At what biaxial strain in the (001) plane would the Young's modulus of Mg2Si (antifluorite) reach 120.0 GPa, within 0.5 GPa? Calculations with PBEsol in Quantum ESPRESSO were used to find out. Only a fixed set of settings was available for the simulations: -2.4, -1.6, -0.8 and 0 %.

The initial run was made at 0 % and gave 110.2 GPa. The first run had used the setting at one end of the range, and its value came out too low. That left only settings on one side, so the next run used -0.8 %, which gave 113.8 GPa. According to a linear estimate from the last two points, the target lay at about -2.18 %. The run at -2.4 %, the nearest setting, gave 120.0 GPa. This matched 120.0 GPa closely enough, and the search was complete.